**Density among crystals of space group R3m**

We look among 8 crystals of space group R3m for one with a density of 4.863 g/cm³, within 0.200 g/cm³. Each candidate is calculated separately with MS-PBEl in VASP. Below is the mean atomic mass of each candidate, known before the search starts.

| candidate | mean atomic mass (u) |
|---|---|
| Si3C | 24.1 |
| ZrTiCN | 41.3 |
| HfTiCN | 63.1 |
| ScZnGaO4 | 34.9 |
| Si3Sn | 50.7 |
| Si3Ge | 39.2 |
| TiMoCN | 42.5 |
| LiAlO2 | 16.5 |

In earlier work on crystals of space group R3m, crystals with a higher mean atomic mass mostly had a higher density. We rely on this trend, within crystals of space group R3m, to pick the next candidate.

The first candidate is TiMoCN, and its density comes out as 7.016 g/cm³.

That is too high, so the next candidate has a lower mean atomic mass: ScZnGaO4, with 34.9 u. It gives 4.987 g/cm³.

This crystal matches the target of 4.863 g/cm³, and the search ends after two runs.